Task: find the biaxial strain in the (001) plane at which the maximum atomic spin moment of MnFe2Co2Ni7 (Amm2) reaches 2.765 μB, within 0.009 μB. Each run calculates the maximum atomic spin moment with PBEsol in Quantum ESPRESSO. The available settings are -3.6, -2.4, -1.2 and 0 %. Runs at other settings are not possible.

Run 1 at 0 %: 2.940 μB. The first run used an end of the available range and gave a value above the target. Only settings on one side remain, so -2.4 % is run next. It gives 2.829 μB. The linear estimate from the last two runs is about -3.8 %. The next run uses the nearest available setting, -3.6 %, and gives 2.768 μB. This meets the target 2.765 μB within the tolerance. The search ends here, after three runs.

The following table gives every run in order of execution.

```
strain (%)  max. spin moment of an atom (μB)
0                                      2.940
-2.4                                   2.829
-3.6                                   2.768
```